Finding the biaxial strain in the (10-10) plane that gives NiAs (NiAs type) the wanted density

We looked for the biaxial strain in the (10-10) plane at which the density of NiAs (NiAs type) comes to 8.01 g/cm³, give or take 0.01 g/cm³. All runs were done with WC in GPAW. The available runs cover -1.5, 0, +1.5 and +3 %, and nothing in between or beyond.

At 0 %, the first result is 7.91 g/cm³.

So far the result is too low. We know that stretching a crystal usually lowers its density, so the search moves to -1.5 %. That run gives 8.00 g/cm³. That result is within the tolerance, which ends the search.